**Step by step: screening crystals that contain selenium for their minimum direct gap**

The task is to pick, from 12 crystals that contain selenium, the one whose minimum direct gap is 0.618 eV within 0.060 eV. We work through the candidates one by one, using PBE+D3(BJ) in SIESTA.

The table below lists the formation energy of each candidate, taken from earlier calculations.

```
candidate   structure  formation energy (eV/atom)
Ga2TeSe         P-3m1                       -0.42
Ga4Te2SeS          Pm                       -0.47
Mg4CdSe5          R3m                       -1.11
Cd2HgSeS2        P3m1                       -0.54
Zn4CdSe5        I-4m2                       -0.57
GeSnSe3S           Cm                       -0.32
Zn2Cd2SeS3       P3m1                       -0.74
Na2Se3         Cmc2_1                       -0.73
Sb2Te2Se          R3m                       -0.17
Mg6Te4SeS        C222                       -0.96
ZnSe         wurtzite                       -0.58
Zn10TeSe8S         Cm                       -0.57
```

When we look at earlier results for crystals that contain selenium, a higher formation energy tends to go with a smaller minimum direct gap. That gives us a sensible way to choose.

The first candidate is Ga2TeSe, and its minimum direct gap comes out as 0.368 eV. The result is below the target. Following the rule of thumb, we move to a lower formation energy and choose Cd2HgSeS2 (-0.54 eV/atom), which gives 0.171 eV. This is a reminder that a rule of thumb can fail: Cd2HgSeS2 took us further from the target. The formation energy is not the only factor, so we keep searching. To bring the value up toward the target, we try Na2Se3, with a lower formation energy of -0.73 eV/atom. The result is 0.589 eV. This lies within the tolerance, so the search ends with this crystal.